### A target mean nearest-neighbour distance among crystals of space group C2 that contain nickel

So here's the problem: of 12 crystals of space group C2 that contain nickel, which one has a mean nearest-neighbour distance of 2.46 Å, to within 0.03 Å? We'll compute the mean nearest-neighbour distance one candidate at a time, with PET-OMat-S in UPET. We start with the mean atomic mass, which is known for all of them.

```
candidate	mean atomic mass (u)
TiNiSi2Ge2	51.3
FeNi	57.3
NiAuSn6Bi2	138.6
Fe6NiPtB8	42.2
ZrNiSi2Ge2	58.6
NbNiSi2Ge2	58.8
VCoNi3Mo	63.7
Fe5NiC2	45.2
VCo2Ni2Mo	63.7
HfCoNiSi2	70.5
Fe5Ni3	56.9
HfNiSi2Ge2	73.1
```

For crystals of space group C2 that contain nickel, the mean atomic mass and the mean nearest-neighbour distance have mostly risen together in earlier results: a higher mean atomic mass, a larger mean nearest-neighbour distance. That tells us where to look next.

Let's begin with VCo2Ni2Mo. Its mean nearest-neighbour distance is 2.52 Å. The result is above the target, so we pick a crystal with a lower mean atomic mass, namely ZrNiSi2Ge2 at 58.6 u, and get 2.62 Å. Against what the rule of thumb suggests, ZrNiSi2Ge2 takes us further from the target, which shows the mean atomic mass isn't the whole story. We're over the target, so the next candidate should have a lower mean atomic mass. Fe6NiPtB8 has 42.2 u, and it comes out at 1.98 Å. The linear estimate says a mean atomic mass of about 54.5 u. The best match left is Fe5Ni3, with 56.9 u, and it comes out at 2.45 Å. That meets the target of 2.46 Å within the tolerance, so this crystal is the answer. The search took four runs.